Using the unnamed code with PBEsol, I determine at which strain along [010] under uniaxial stress the volume per atom of Au4N3Cl3 (C2) is 18.77 Å³, to within 0.01 Å³. The set of settings I can compute is fixed to 0, +1, +2 and +3 %, and no other setting can be checked.

I start at 0 %. The result is 18.69 Å³. The result so far is too low. Since stretching a crystal usually gives it more volume, I move to +2 %, which gives 18.84 Å³.

From a straight line through the last two results, I expect the target near +1.1 %. At +1 %, the nearest setting I can use, the result is 18.77 Å³. With 18.77 Å³ at +1 %, the target of 18.77 Å³ is met. I needed three runs.

All runs described so far are summarized below in the order in which I carried them out.

```
strain (%)	volume per atom (Å³)
0	18.69
2	18.84
1	18.77
```